## Screen of crystals of space group I-4 that contain selenium by elastic constant C33

Using PET-MAD-S 1.6 in UPET 0.3.1, the elastic constant C33 is calculated candidate by candidate until one of the 11 crystals of space group I-4 that contain selenium comes within 2 GPa of 82 GPa. Each candidate's volume per atom comes from earlier calculations and is shown in the following table.

| candidate | volume per atom (Å³) |
|---|---|
| K2ZnSiSe4 | 27.926 |
| La4ZnHgSe8 | 32.178 |
| CdCu2SiSe4 | 22.521 |
| HgAl2Se4 | 26.114 |
| CaAlGaSe4 | 26.910 |
| Li2GePbSe4 | 27.899 |
| Cu2HgSiSe4 | 22.682 |
| Hg5Te4Se | 34.347 |
| MgAg2GeSe4 | 25.804 |
| CdAg2SiSe4 | 25.747 |
| AlGaCuSe4 | 23.623 |

The choice of candidates follows a pattern seen in earlier results for crystals of space group I-4 that contain selenium: a larger volume per atom mostly comes with a lower elastic constant C33.

The first candidate is CdAg2SiSe4, and its elastic constant C33 comes out as 58 GPa. With the result too low, CdCu2SiSe4 follows, having a smaller volume per atom of 22.521 Å³. It gives 83 GPa. With this result, the search has found its crystal.